To find which of 10 crystals that contain iron has a formation energy of -0.25 eV/atom within 0.03 eV/atom, I calculated the formation energy for one candidate at a time with PBE in GPAW.

For each candidate the mean atomic mass is already available:

```
candidate   structure  mean atomic mass (u)
FeNiTeSe        P-6m2                 80.28
FeCoB              Cm                 41.86
ZnGaFe6          P2/m                 58.77
Fe2CoAu        P4/mmm                 91.90
Fe3Co2Pt        P-3m1                 80.08
Fe4CoNi4Pt         Pm                 71.22
Li2FeCoP2       P-4m2                 31.77
CrFeO3            R3c                 31.17
BaFeCO2        P4/mmm                 47.44
MnFePt6        P4/mmm                160.16
```

Among crystals that contain iron, a higher mean atomic mass has mostly gone together with a higher formation energy in earlier results, and we can use that to pick candidates.

1. I started with Fe3Co2Pt, which gives -0.04 eV/atom.
2. The result is above the target, so I moved to a crystal with a lower mean atomic mass, namely ZnGaFe6 (58.77 u). That gives 0.01 eV/atom.
3. Contrary to the rule of thumb, ZnGaFe6 ends up further from the target, so other things besides the mean atomic mass matter. To bring the value down, the next candidate needs a lower mean atomic mass. That is FeCoB, with 41.86 u, which gives -0.28 eV/atom.

So this crystal is the one, found after three runs.